## MgGe2PbN4 (Cm): the pressure that gives a chosen minimum direct gap

The question here is the pressure at which the minimum direct gap of MgGe2PbN4 (Cm) comes to 1.292 eV, within 0.005 eV. It is answered by calculations with revTPSS in VASP 6.6.1. The geometries come from an earlier relaxation with PBE. Calculations can be done at 0, 2, 4 and 8 GPa and at no other setting.

The first run, at 4 GPa, gives 1.328 eV. The value is too high. Since a single run does not show the direction, a second one follows at 8 GPa and gives 1.291 eV. The result lies close enough to 1.292 eV, so the search stops after two runs. Interpolation between the runs places an exact value of 1.292 eV at about 7.89 GPa.